This search looks for the biaxial strain in the (0001) plane at which the mean nearest-neighbour distance of MgGeN2 (P3m1) equals 1.8832 Å within 0.0007 Å. Each run is a PBE+D3(BJ) calculation in GPAW. Only the following settings can be used for a run: -1, -0.5, 0, +0.5 and +1 %.

At +1 %, the first calculation yields 1.8946 Å. So far the result has been too high. Stretching a crystal usually moves its atoms apart, which is why I chose 0 % for the next run. The result was 1.8871 Å. From the last two runs, a linear estimate gives roughly -0.52 %. I use -0.5 %, as close as the settings allow, and get 1.8834 Å. That is within the tolerance, so the search stops here.